A target maximum atomic spin moment among crystals of space group Pm that contain platinum

Target: a maximum atomic spin moment of 1.886 μB, within 0.100 μB, among 12 crystals of space group Pm that contain platinum. Candidates were calculated one by one with PBE in VASP.

Previous calculations provide the mean nearest-neighbour distance for every candidate, listed below.

```
candidate     mean nearest-neighbour distance (Å)
MnFe4Co3Pt2                                 2.475
FeCoNi8PdPt                                 2.466
Fe2CoNiPt3Rh                                2.621
MnFe4Pd3Pt2                                 2.668
Co2Ni2PtSi3                                 2.325
MnFe4Ni3Pt2                                 2.526
Fe3Ni5PdPt3                                 2.538
V2NiPt3Si2                                  2.405
Co2Ni8PdPt                                  2.459
V4CoNiPt2                                   2.566
Fe2Ni8PdPt                                  2.476
VCoPt2Si4                                   2.400
```

Earlier results for crystals of space group Pm that contain platinum suggest that the maximum atomic spin moment is mostly larger where the mean nearest-neighbour distance is larger, and the search uses this as a guide.

The search starts with VCoPt2Si4, giving 0.925 μB.

Since the value falls short, we chose Fe2Ni8PdPt, with a larger mean nearest-neighbour distance of 2.476 Å, and obtained 2.951 μB.

A straight line through the last two results puts the target at a mean nearest-neighbour distance of about 2.436 Å. Of those left, Co2Ni8PdPt comes nearest (2.459 Å), and it gives 1.859 μB.

This meets the target of 1.886 μB, so it is the crystal in question.